Which of 15 crystals of space group R-3m reaches a maximum zone-centre phonon frequency without LO shift of 620 cm⁻¹, to within 20 cm⁻¹? Candidates are calculated in turn with PET-OMAD-S in UPET.

For each candidate, the bulk modulus is known from earlier calculations and appears in the following table.

| candidate | bulk modulus (GPa) |
|---|---|
| K4HgP2 | 17.5 |
| RbYS2 | 44.4 |
| Nb5C2N3 | 282.8 |
| Hf5CN4 | 258.1 |
| GaInO2 | 131.7 |
| CsYS2 | 44.4 |
| TaNbAs2 | 159.7 |
| NbMo4 | 223.8 |
| ZrHfN2 | 252.8 |
| CoPdO2 | 224.2 |
| Zr2Hf3N5 | 255.4 |
| TaNb4C5 | 275.2 |
| Ag5Pt3 | 165.5 |
| NaLaS2 | 63.9 |
| KYS2 | 44.1 |

For crystals of space group R-3m, earlier results link a higher bulk modulus with a higher maximum zone-centre phonon frequency without LO shift in most cases, which indicates where to look next.

Calculation starts with NaLaS2, whose maximum zone-centre phonon frequency without LO shift comes out at 246 cm⁻¹. The value is too low, which points to a higher bulk modulus. The next candidate, ZrHfN2 at 252.8 GPa, gives 559 cm⁻¹. The next candidate, Nb5C2N3, has a higher bulk modulus of 282.8 GPa, chosen because the last result was too low. Its result is 654 cm⁻¹. A linear estimate from the last two results places the target near a bulk modulus of 272.1 GPa. The closest remaining candidate is TaNb4C5 (275.2 GPa), which yields 668 cm⁻¹. Against the rule of thumb, the value for TaNb4C5 is further from the target than before. The bulk modulus is therefore not all that counts, and further candidates follow. A value that is too high calls for a lower bulk modulus, so Zr2Hf3N5, whose bulk modulus is 255.4 GPa, is calculated next, giving 566 cm⁻¹. Following a straight line through the two latest results, the target lies at a bulk modulus near 265.9 GPa, so Hf5CN4 (258.1 GPa), the nearest remaining candidate, is tried and gives 632 cm⁻¹. This is the crystal that matches 620 cm⁻¹, found after six runs.